At which share of Zn replaced by Mg does the lattice parameter a of Zn2SeS (P-4m2) reach 3.8913 Å, within 0.0100 Å? Calculations with PBEsol in VASP answer this. We are restricted to runs at 0, 25, 50, 75 and 100 %.

A first run is made at 75 %, and it gives 4.0487 Å. Since the result is too high and one point alone does not give a direction, a second run follows at 50 %. The result is 4.0049 Å. The direction was right, the step too short. A run at 0 %, further in the same direction, gives 3.8877 Å. This meets the target of 3.8913 Å within the tolerance, and the search ends.

To close, the runs are gathered in one table, kept in the order in which they were made.

| share replaced (%) | a (Å) |
|---|---|
| 75 | 4.0487 |
| 50 | 4.0049 |
| 0 | 3.8877 |